For Mn2CoPd (P4/mmm), we search for the strain along [001] under uniaxial stress that gives a uniaxial stress of -0.938 GPa within 0.200 GPa, calculating each setting with SevenNet-l3i5 in SevenNet 0.13.0. Keep in mind that calculations are available only at -2, -1, +1 and +2 %, so the answer has to be one of these settings.

We start at +2 % and obtain 1.271 GPa.
So far the result is too high. Recall that more stretching needs more tensile stress. Following that, we try +1 % next and obtain 0.689 GPa.
Drawing a straight line through the last two results, we expect the target at about -1.8 %. The nearest setting we can use is -2 %, and it gives -1.792 GPa.
Fitting a straight line to the last two results suggests -1.0 %. Rounding to the nearest available setting, we run -1 % and get -0.853 GPa.
That is close enough to the target of -0.938 GPa, and the search ends after four runs.